Which of 12 crystals that contain sulfur has a band gap of 4.700 eV, within 0.100 eV? We calculate the band gap with PBE0 in PySCF 2.15.1, one candidate at a time. The crystal structures had been relaxed with PBE before these calculations.

The following table gives the known mean atomic mass for each candidate.

\begin{tabular}{lrr}
\hline
candidate & structure & mean atomic mass (u) \\
\hline
ZnHgS2 & P6\_3mc & 82.52 \\
ZnCdSeS & P3m1 & 72.21 \\
CaS & rock salt & 36.07 \\
CuAg2TeS3I & Cm & 78.75 \\
InS & Pnnm & 73.44 \\
Li2CuTeS3I & Cm & 53.51 \\
TaCu3Se2S2 & Cmm2 & 74.21 \\
Cd2HgSeS2 & P3m1 & 94.75 \\
Hg2SeS & P3m1 & 128.05 \\
GePb3S4 & P4/mmm & 102.81 \\
ZnCd2SeS2 & P3m1 & 72.22 \\
SrS & rock salt & 59.84 \\
\hline
\end{tabular}

Among crystals that contain sulfur, earlier results show the band gap mostly falling as the mean atomic mass rises: a higher mean atomic mass usually means a smaller band gap. This guides the search.

We start with InS. Its band gap is 2.912 eV. Too low. Next is CaS, whose mean atomic mass is lower, at 36.07 u. Its result is 4.676 eV. CaS meets the target with 4.676 eV, after two runs.